## Setting the share of Pd replaced by Rh to match a wanted mean nearest-neighbour distance for Pd (fcc)

We want to find the share of Pd replaced by Rh at which Pd (fcc) has a mean nearest-neighbour distance of 2.7315 Å, give or take 0.0040 Å. The runs use PBE in Quantum ESPRESSO. Only the following settings are available for runs: 0, 25, 50, 75 and 100 %.

The first run, at 100 %, gives 2.7100 Å. With the first run at the end of the range already too low, every remaining candidate lies on one side. The workflow picks 50 % and obtains 2.7459 Å. The last two results, joined by a straight line, point to about 70 %. Running at the nearest available setting, 75 %, gives 2.7304 Å. This meets the target within the tolerance. The search took three runs in total.

The runs described above are collected below in the order they were made.

\begin{tabular}{lr}
\hline
share replaced (\%) & mean nearest-neighbour distance (Å) \\
\hline
100 & 2.7100 \\
50 & 2.7459 \\
75 & 2.7304 \\
\hline
\end{tabular}